Target: a density of 4.725 g/cm³ (tolerance 0.007 g/cm³) for Zn5TeSe2S2 (R3m), adjusted through the biaxial strain in the (10-10) plane. Method: PBE, VASP. The computed settings are restricted to 0, +0.8, +1.6 and +2.4 %.

The first run, at 0 %, gives 4.816 g/cm³. The value obtained so far is too high, and stretching a crystal usually lowers its density. The search therefore moved to +1.6 %, where the result is 4.721 g/cm³. This is within the tolerance, and the search ends after two runs.